We had 13 point defects in crystals that contain tungsten and wanted one with a substitution energy of 1.836 eV, give or take 0.200 eV. Each candidate took its own PET-OMAD-S calculation in UPET 0.3.1, one after the other.

Earlier calculations had already given us the change in volume per atom of all the candidates. They are listed here.

| candidate | crystal structure | defect | change in volume (%) |
|---|---|---|---|
| WMoSi2C4 | P3m1 | Al-doped, cell of 32 atoms | 0.9 |
| TiPd2WSi4 | P4/mmm | Cd-doped, cell of 32 atoms | 1.6 |
| TaWSi2Ge2 | Amm2 | Ga-doped, cell of 36 atoms | 0.0 |
| TaW2N3 | R32 | Bi-doped, +2% biaxial strain in the (0001) plane, cell of 24 atoms | 2.9 |
| Al5CuW2 | P4/mmm | In-doped, cell of 32 atoms | 1.3 |
| W4Si5Ge3 | Cm | V-doped, cell of 36 atoms | −0.4 |
| HfWO5 | Pmma | Nb-doped, cell of 28 atoms | 1.3 |
| TiW3C2N2 | P3m1 | Si-doped, cell of 32 atoms | 3.1 |
| TaNb2Ru2W | P4mm | Hf-doped, cell of 24 atoms | 0.6 |
| WC | WC type | Se-doped, −3% biaxial strain in the (0001) plane, cell of 36 atoms | 1.9 |
| W5Si6Ge4 | Cm | Zn-doped, cell of 30 atoms | −0.2 |
| Ti2WSi6 | C222 | Zr-doped, cell of 36 atoms | 1.5 |
| WSi2 | I4/mmm | Pd-doped, cell of 27 atoms | 0.6 |

Earlier work on point defects in crystals that contain tungsten had shown that a larger change in volume per atom mostly meant a higher substitution energy, so we chose accordingly. The search began with Se-doped WC, at 4.641 eV. To bring the value down, the next pick had a smaller change in volume per atom. It was Hf-doped TaNb2Ru2W, whose change in volume per atom was 0.6 %, and the result was −0.220 eV. Since the result was below the target, we moved to a larger change in volume per atom and took Zr-doped Ti2WSi6 (1.5 %), which gave 0.382 eV. It was too low, so we went for a crystal with a larger change in volume per atom. That was Cd-doped TiPd2WSi4, at 1.6 %, and it came out at 2.017 eV. Cd-doped TiPd2WSi4 met the target with 2.017 eV, after four runs.